The question is at which biaxial strain in the (001) plane the volume per atom of GaAlP2 (Pmn2_1) comes to 20.575 Å³ to within 0.060 Å³. It is answered by calculations with PBEsol in VASP 6.6.1. The available settings are limited to -3, -1.5, 0, +1.5 and +3 %, and each run uses one of these.

Run 1, at 0 %, gives 20.285 Å³.

The current result is too low. It is known that stretching a crystal usually gives it more volume, so the search moves to +1.5 %, where the value is 20.590 Å³.

This is within the tolerance, and the search ends.

Interpolation between runs: exactly 20.575 Å³ at about +1.43 %.